# The strain along [11-20] under uniaxial stress at which LuYO3 (R3c) reaches the wanted band gap

To find the strain along [11-20] under uniaxial stress at which LuYO3 (R3c) has a band gap of 4.366 eV (within 0.006 eV), I did a series of PBEsol runs with VASP 6.6.1. Bear in mind that the only settings available for runs are -1.5, -0.75, 0 and +1.5 %.

At -1.5 %, the starting point, the result was 4.483 eV.
The first run used a setting at one end of the range, and its result was too high. That leaves only the settings on one side, so I tried -0.75 % next, which gave 4.467 eV.
Since the value moved towards the target without reaching it, I carried on in the same direction to +1.5 %, which gave 4.367 eV.
That falls within the tolerance, so no further runs were needed.